Which strain along [010] under uniaxial stress gives Pd3P (Pnma) the wanted density

The goal is the strain along [010] under uniaxial stress that brings the density of Pd3P (Pnma) to 9.894 g/cm³, with a tolerance of 0.005 g/cm³. The runs use r2SCAN in VASP. We can run calculations only at -1.6, -0.8, 0, +0.8 and +1.6 %.

The search begins at −0.8 %, with a result of 9.915 g/cm³. The current result is too high, and stretching a crystal usually lowers its density. The next run therefore uses +0.8 % and yields 9.867 g/cm³. The last two runs, joined by a straight line, point to roughly −0.10 %. At 0 %, the nearest available setting, the result is 9.893 g/cm³. This lies within the tolerance of the target, so the search ends here.